# Finding the pressure that gives MgTe (wurtzite) a chosen lattice parameter a

For MgTe (wurtzite), we look for the pressure at which the lattice parameter a equals 4.41 Å within 0.01 Å. Each run uses PBE in VASP. The calculations cover only the settings 0, 1.5, 3 and 6 GPa.

We begin at 0 GPa and obtain 4.61 Å. So far the value is too high. Given that pressure usually shortens the lattice parameters, the search turns to 1.5 GPa, where the calculation yields 4.55 Å. The last two runs, joined by a straight line, point to roughly 5.0 GPa. We choose 6 GPa, the nearest available setting, and find 4.41 Å. This lies within the tolerance, and the search ends after three runs.